We screened 10 crystals that contain hafnium for a longitudinal speed of sound of 6.249 km/s, within 0.100 km/s, by calculating one candidate at a time with PET-OMat-S in UPET.

The previously known mean atomic mass of the candidates is tabulated below.

| candidate | structure | mean atomic mass (u) |
|---|---|---|
| Zr2Hf4C5N | Cm | 80.87 |
| HfNi2PtSi4 | Pm | 75.41 |
| ScZrHf2 | Pmm2 | 123.29 |
| ZrHf2TiVN5 | Imm2 | 61.70 |
| HfTi2N3 | Immm | 52.71 |
| HfAg3 | P6_3/mmc | 125.53 |
| HfNbW2Si4 | Pmm2 | 93.93 |
| Hf2TiV2N5 | Immm | 57.68 |
| HfWSi4 | Amm2 | 79.11 |
| HfMo2N3 | P-3m1 | 68.74 |

Among crystals that contain hafnium, a higher mean atomic mass had mostly gone with a lower longitudinal speed of sound in earlier results, and this was used to select the next candidate.

We began with HfWSi4, which gave 5.147 km/s. Since the value fell short of the target, the next candidate was chosen with a lower mean atomic mass. The calculation for Hf2TiV2N5 (57.68 u) yielded 6.706 km/s. From a straight line through the two latest results, the target was expected near a mean atomic mass of 63.96 u. We therefore calculated ZrHf2TiVN5, with 61.70 u, and obtained 6.297 km/s. The search among crystals ended here, as this candidate matched the target within the tolerance.